Finding the biaxial strain in the (10-10) plane that gives Cd (hcp) a target density of states near the Fermi level

Task: find the biaxial strain in the (10-10) plane at which the density of states near the Fermi level of Cd (hcp) reaches 0.309 states/eV per atom, within 0.002 states/eV per atom. Each run calculates the density of states near the Fermi level with PBEsol in VASP 6.6.1. Calculations can be run at -4.5, -3, -1.5 and 0 % and at no other settings.

Starting at 0 %, the result is 0.222 states/eV per atom.

The first run was made at an end of the range, and its value falls short of the target. This leaves settings on one side only, and −1.5 %, run next, gives 0.236 states/eV per atom.

The last step went the right way but not far enough, so the next run is at −3 %, further on. It gives 0.302 states/eV per atom.

The direction was right but the step too short. Going further, to −4.5 %, gives 0.308 states/eV per atom.

The result lies within the tolerance of the target, and the search stops after four runs.

For reference, the runs described above are listed below in the order they were carried out.

```
strain (%),DOS within 0.2 eV of the Fermi level (states/eV per atom)
0,0.222
-1.5,0.236
-3,0.302
-4.5,0.308
```